Among 14 films with (001) faces that contain chlorine we look for a crystal whose ionisation energy is 6.008 eV to within 0.070 eV. Each candidate is calculated separately with PBEsol, using GPAW 26.7.0. The table below gives the band gap of every candidate, taken from earlier calculations.

| candidate | crystal structure | film | band gap (eV) |
|---|---|---|---|
| KTlCl2(001) | – | 12 Å, Tl at the surface | 2.98 |
| CsTlCl2(001) | – | 14 Å, Tl at the surface | 3.38 |
| K4NaCl5(001) | I4/m | 9.2 Å | 4.98 |
| RbCl(001) | rock salt | 13.1 Å | 4.81 |
| CuAgCl2(001) | – | 11 Å, Cu at the surface | 0.40 |
| Rb2CaH3Cl(001) | – | 15 Å, Cl at the surface | 3.37 |
| AgCl(001) | rock salt | 13.6 Å | 0.79 |
| BiSeCl(001) | Pnma | 15.0 Å | 1.61 |
| LiCl(001) | rock salt | 12.8 Å | 5.91 |
| CdBiS2Cl(001) | Pnma | 6.3 Å | 1.06 |
| KClO4(001) | Pnma | 10.9 Å | 5.68 |
| BaCl2(001) | Pnma | 18.7 Å | 5.00 |
| Ba2Ca3Cl10(001) | – | 10 Å, Ba at the surface | 4.19 |
| LiAgCl2(001) | – | 11 Å, Li at the surface | 1.89 |

The choice is guided by a trend seen in earlier results for films with (001) faces that contain chlorine: where the band gap is larger, the ionisation energy is mostly higher. The search begins with KClO4(001), and the result is 7.434 eV. This is too high, so a crystal with a smaller band gap is taken next: BiSeCl(001), with 1.61 eV. It gives 5.927 eV. The last two points, taken on a straight line, give about 1.83 eV as the band gap for the target. The nearest remaining crystal is LiAgCl2(001), at 1.89 eV, and it yields 5.210 eV. Against the rule of thumb, LiAgCl2(001) lies further from the target than the previous candidate. Factors other than the band gap also play a part. The search continues. Since the value falls short of the target, we turn to a crystal with a larger band gap, Ba2Ca3Cl10(001) (4.19 eV). Its result is 5.359 eV. The result is below the target. The next candidate should have a larger band gap, and BaCl2(001) (band gap 5.00 eV) gives 6.557 eV. Joining the last two results by a straight line gives a band gap of about 4.63 eV for the target. Among those left, RbCl(001) is closest, at 4.81 eV, and it gives 6.051 eV. Its result lies within the tolerance, so this is the crystal that was looked for.